Here's the question: at which strain along [111] under uniaxial stress does the volume per atom of NaLiSiH6 (F-43m) reach 9.74 Å³, to within 0.01 Å³? We answer it with PBE calculations in GPAW. Before guessing, remember that the setting can only be -0.5, 0, +0.5 and +1 %, because those are the runs we are able to do.

At 0 %, the first calculation comes out at 9.71 Å³.

We are too low at this point. The physics helps here: stretching a crystal usually gives it more volume. So we move to +0.5 %, and that gives 9.74 Å³.

That is within the tolerance, so we stop.